The question here concerns SiC (wurtzite): for what biaxial strain in the (11-20) plane is its band gap equal to 2.450 eV, within 0.008 eV? I address it with r2SCAN-L, as implemented in VASP 6.6.1. Calculations are available only at the following settings: 0, +0.8, +1.6 and +2.4 %.

I started the search at +0.8 %, where the value comes out as 2.511 eV. The result exceeds the target. To learn which way to proceed, I ran a second calculation at +2.4 %, with the result 2.411 eV.

The straight line through the previous two results meets the target near +1.78 %. I chose +1.6 % as the closest setting and obtained 2.456 eV. This meets the target of 2.450 eV within the tolerance, which concludes the search.